**Searching crystals of space group C2/c for a crystal with a given band gap**

The search covers 14 crystals of space group C2/c and stops at one whose band gap is 1.8 eV, within 0.2 eV. Calculations use SCAN in VASP, one candidate per run. These calculations start from structures relaxed with another method, PBEsol. The known mean atomic mass of the candidates is as follows.

```
candidate,mean atomic mass (u)
BiSbO4,65.79
YScSi2O7,27.46
BaS2,67.15
KAlSe2,56.01
SbS2,61.96
Y2ZrO5,43.63
SbSe2,93.23
Zr2CN,52.12
CdSn2TeSe2,105.90
LiVO3,21.18
SrC2S2N2,29.11
GaAuO3,62.94
NaVO3,24.39
SbO2,51.25
```

The choice of candidate follows a trend from earlier results for crystals of space group C2/c: where the mean atomic mass is higher, the band gap is mostly smaller.

Calculation of NaVO3 comes first and gives 3.5 eV. The result is too high, so the next candidate has a higher mean atomic mass: SbO2, with 51.25 u. It gives 2.6 eV. The last two results define a straight line that meets the target at a mean atomic mass of about 75.13 u. The nearest remaining candidate, BaS2 at 67.15 u, yields 1.9 eV. With this value inside the tolerance, the crystal is the one sought, and the workflow finishes after three runs.